This record follows a search for the share of Ca replaced by Zn that brings the lattice parameter a of CaO (rock salt) to 4.679 Å, within 0.030 Å. All runs used PBEsol in VASP 6.6.1. Keep in mind that runs exist for 0, 25, 50, 75 and 100 % only.

At 75 %, the first run gives 4.414 Å. This value is too low. With only one run we cannot tell in which direction to move, so we try 50 % next and get 4.546 Å. A straight line through the last two runs reaches the target at about 25 %. The nearest setting available is 25 %, which gives 4.667 Å. That is close enough to the target of 4.679 Å, and the search ends after three runs.

All runs mentioned above appear in the table below, listed in the order in which they were made.

```
share replaced (%)  a (Å)
75                  4.414
50                  4.546
25                  4.667
```